### Tuning the in-plane stress of Si5Ge2Sn (P3m1) through the biaxial strain in the (0001) plane

To find the biaxial strain in the (0001) plane at which Si5Ge2Sn (P3m1) attains an in-plane stress of −2.98 GPa, within 0.30 GPa, we performed a series of PBEsol calculations with VASP 6.6.1. Since runs are possible only at -1.6, -0.8, +0.8 and +1.6 %, the answer is restricted to these values.

An initial calculation at −0.8 % yields −1.34 GPa.

It is known that more stretching needs more tensile stress. As the current result was too high, this pointed to −1.6 % as the next setting, and the run there gave −2.83 GPa.

This is close enough to the target of −2.98 GPa to fall within the tolerance, which ended the search.